# Choosing one of the crystals of space group R3m that contain antimony by its shear modulus

The question here was which of the 11 crystals of space group R3m that contain antimony reaches a shear modulus of 10 GPa to within 1 GPa. I used MACE-MPA-0 in MACE and calculated the candidates one after the other. Earlier calculations give the formation energy for every candidate. I list them below.

| candidate | formation energy (eV/atom) |
|---|---|
| Al3GaIn3Sb7 | -0.129 |
| Al5Sb2P3 | -0.371 |
| SnSb7 | 0.007 |
| Al4GaSb5 | -0.168 |
| Al2Ga3SbAs4 | -0.346 |
| GeBiSbTe4 | -0.042 |
| BiSb | -0.010 |
| In4BiSbP2 | -0.077 |
| InBSbAs | 0.214 |
| Al2B2Sb2AsP | -0.022 |
| Al4BiSbAs2 | -0.213 |

Since earlier results for crystals of space group R3m that contain antimony show that a higher formation energy mostly means a lower shear modulus, I used the formation energy to decide where to look next.

The first candidate I calculated was Al4BiSbAs2, and its shear modulus came out as 24 GPa.

Since the result was above the target, I moved to a higher formation energy and tried BiSb (-0.010 eV/atom), which gave 12 GPa.

Using the last two results for a linear estimate, I expected the target at a formation energy of about 0.024 eV/atom. Among the remaining crystals, SnSb7 with 0.007 eV/atom was the nearest, and its result was 10 GPa.

This crystal is the one I was looking for, so the search ended there.